Our aim is to tune the biaxial strain in the (0001) plane until the volume per atom of NbMo2 (CdI2 type) equals 16.122 Å³ within 0.030 Å³, with every step computed using PET-OMAD-S in UPET. A run is possible at each of 0, +1.2, +2.4 and +3.6 %, and these are the only settings we can use.

At 0 %, the initial run gives a value of 15.958 Å³. The result up to this point is too low. It is known that stretching a crystal usually gives it more volume, so the setting has to be shifted accordingly, and with +2.4 % the calculation gives 16.277 Å³. The linear estimate based on the two most recent runs is about +1.2 %. Since +1.2 % is the nearest setting available, we calculate there and find 16.103 Å³. This lies within the tolerance of the target, so the search ends here.

For reference, every run discussed so far is collected in the following table, in the order in which it was carried out.

```
strain (%)	volume per atom (Å³)
0	15.958
2.4	16.277
1.2	16.103
```